## Biaxial strain in the (100) plane and the volume per atom of Ga (Cmce)

The biaxial strain in the (100) plane is sought at which the volume per atom of Ga (Cmce) comes to 20.71 Å³, within 0.03 Å³. The volume per atom is calculated with PBE in VASP 6.6.1. Restriction: the setting is limited to 0, +1.2, +2.4 and +3.6 %.

The first run is at 0 % and gives 20.30 Å³.

Result so far: too low. Known relation: stretching a crystal usually gives it more volume. Next setting accordingly: +2.4 %. Value: 20.72 Å³.

This is close enough to the target, and the search ends here after two runs.